## Identifying, among crystals of space group R-3 that contain oxygen, a crystal with a specified longitudinal speed of sound

The search covers 13 crystals of space group R-3 that contain oxygen, of which one with a longitudinal speed of sound of 6.12 km/s, to within 0.10 km/s, is required. Each candidate is calculated individually with SevenNet-0 in SevenNet.

The table below gives the mean atomic mass of every candidate, which is known in advance.

```
candidate,mean atomic mass (u)
Li2TaPO6,32
La2AlGaO6,47
GePbB2O6,40
SiPbB2O6,35
YAlO3,33
In2O3,56
La2AlRuO6,50
TaNbAg2O6,59
CaAl2SnO6,31
ScAl3O6,22
ZrNiO3,40
La2AlBiO6,61
SnPbB2O6,44
```

The choice is guided by a trend in earlier results for crystals of space group R-3 that contain oxygen: those with a higher mean atomic mass mostly show a lower longitudinal speed of sound.

The search begins with YAlO3, whose longitudinal speed of sound is calculated to be 7.34 km/s. Since the value exceeds the target, the next candidate should have a higher mean atomic mass. The choice falls on SnPbB2O6 (44 u), which gives 5.10 km/s. To raise the result, the search moves to a lower mean atomic mass, selecting SiPbB2O6 (35 u). The value obtained is 6.04 km/s. This crystal thus satisfies the criterion, and the search ends here.